# Choice of number of layers for a required minimum direct gap in Ge2SeS (Pmc2_1)

Task: find the number of layers at which the minimum direct gap of Ge2SeS (Pmc2_1) reaches 1.83 eV, within 0.02 eV. Calculations use LAK in VASP 6.6.1. Structures were not relaxed in these runs. They had been relaxed earlier with rVV10. We can run at 1, 2, 3 and 4 layers and at no other setting.

Run 1 at 3 layers gives 1.57 eV. Too low. The direction is not yet known. A probe at 1 layer gives 1.84 eV. The result is close enough to 1.83 eV. The search ends here, after two runs.